Which biaxial strain in the (0001) plane brings the density of Li2TaNbO6 (R3) to 6.185 g/cm³, within 0.020 g/cm³? Calculations with PET-OMAD-S in UPET can answer this. Calculations can only be run at the following settings: -2.4, -1.2, 0, +1.2 and +2.4 %.

At 0 %, the calculation gives 6.069 g/cm³. At this point the result is too low. It is known that stretching a crystal usually lowers its density, so the search moves to -2.4 %. This gives 6.274 g/cm³. Drawing a straight line through the two most recent points puts the target near -1.4 %, so the next run is at -1.2 %, the closest setting available, and it yields 6.172 g/cm³. The result is within the tolerance, which ends the search after three runs.